# Tuning the mean nearest-neighbour distance of Al2AsP (R3m) by biaxial strain in the (0001) plane

At which biaxial strain in the (0001) plane does the mean nearest-neighbour distance of Al2AsP (R3m) reach 2.4458 Å, within 0.0020 Å? Calculations with RPBE in GPAW answer this. Calculations can be done for 0, +1.5, +3 and +4.5 % and for no other setting.

First run: at 0 %, the value is 2.4282 Å.

The current value is too low. The next setting follows from physics, because stretching a crystal usually moves its atoms apart. We choose +1.5 %. It yields 2.4412 Å.

The last step went the right way but not far enough. The next run goes further, to +3 %. It gives 2.4498 Å.

Between +1.5 % and +3 % the result passes the target of 2.4458 Å. Still, neither setting comes within the tolerance. We report +3 %, with 2.4498 Å, as the closest. The target would be reached at about +2.3 % on a straight line between them.